Which of the crystals that contain tantalum comes closest to a target density

Here the task is to pick, out of 8 crystals that contain tantalum, one whose density is 8.334 g/cm³, within 0.200 g/cm³. Each candidate is run separately with optB88-vdW in CP2K.

Below is the mean atomic mass of each candidate, which is known in advance.

\begin{tabular}{lrr}
\hline
candidate & structure & mean atomic mass (u) \\
\hline
TaSe2 & CdI2 type & 112.96 \\
TaP & rock salt & 105.96 \\
TaAs & WC type & 127.94 \\
RbLiTa2O6 & Pmm2 & 55.03 \\
TaPtS4 & P2/m & 84.05 \\
HfTaSe2S2 & Pm & 96.92 \\
TaWCN & P3m1 & 97.70 \\
LaTaO4 & P-4m2 & 63.98 \\
\hline
\end{tabular}

Earlier results for crystals that contain tantalum show that those with a higher mean atomic mass mostly have a higher density, which helps guide the choice.

A first run on TaWCN yields 15.076 g/cm³. Too high. Moving to a lower mean atomic mass, the next candidate is RbLiTa2O6 at 55.03 u, giving 7.128 g/cm³. From a linear estimate, the target should be near a mean atomic mass of 61.50 u. Among the remaining crystals, LaTaO4 (63.98 u) is closest and gives 8.384 g/cm³. Close enough: this is the crystal that was wanted.